### The surface energy of films with (001) faces: a targeted search

The question addressed here is which of 11 films with (001) faces reaches a surface energy of 0.591 J/m², allowing a deviation of 0.040 J/m². Candidates were calculated singly with PET-OMat-S in UPET 0.3.1. The table below gives, for each candidate, the mean nearest-neighbour distance obtained in earlier calculations.

| candidate | crystal structure | film | mean nearest-neighbour distance (Å) |
|---|---|---|---|
| Ti2C(001) | Fd-3m | 4.3 Å | 2.0959 |
| NiAuSn(001) | I4/mmm | 12.5 Å | 2.6863 |
| CdSe(001) | rock salt | 17.2 Å | 2.8064 |
| MnAl2ReSn2(001) | P-4m2 | 18.3 Å | 2.6669 |
| LaP(001) | rock salt | 12.1 Å | 2.9463 |
| ScN(001) | rock salt | 13.4 Å | 2.2109 |
| PdTe2(001) | Pa-3 | 6.6 Å | 2.7100 |
| Zr4HfN5(001) | I4/m | 4.5 Å | 2.2011 |
| CaWO4(001) | I4_1/a | 11.5 Å | 1.9206 |
| TiO2(001) | I4_1/amd | 4.8 Å | 1.9373 |
| SnC(001) | rock salt | 4.7 Å | 2.2965 |

The selection is guided by earlier results for films with (001) faces: in these, a larger mean nearest-neighbour distance mostly goes with a lower surface energy. For ScN(001), the first candidate, the calculated surface energy is 1.159 J/m². The next candidate is MnAl2ReSn2(001), selected for its larger mean nearest-neighbour distance of 2.6669 Å, since the previous value was too high. Its result is 0.734 J/m². Linear estimate from the last two results: a mean nearest-neighbour distance of about 2.8203 Å. The closest remaining candidate is CdSe(001), at 2.8064 Å. It gives 0.218 J/m². Linear estimate from the last two points: target at a mean nearest-neighbour distance of about 2.7056 Å. Closest remaining candidate: PdTe2(001), at 2.7100 Å. Result: 0.201 J/m². Against the rule of thumb, PdTe2(001) takes the result further from the target. This indicates that the mean nearest-neighbour distance does not account for everything, and the search is continued. The next candidate is NiAuSn(001), selected for its smaller mean nearest-neighbour distance of 2.6863 Å, since the previous value was too low. Its result is 0.555 J/m². This is the crystal that was looked for, and the search concludes after five runs.